The target is a band gap of 4.72 eV for YClO (P4/nmm), with a tolerance of 0.03 eV. The setting varied is biaxial strain in the (110) plane, and each point is calculated with PBEsol in GPAW. Structure relaxation had been done beforehand with PBE. No settings other than 0, +1.5, +3 and +4.5 % can be run.

At 0 %, the first calculation yields 5.10 eV. Since the first run, at the extreme setting, came out too high, the search can only move in one direction. +1.5 % comes next and gives 4.93 eV. A straight line through the last two results puts the target near +3.4 %. We run the nearest available setting, +3 %, and get 4.74 eV. The tolerance is met, and the search concludes.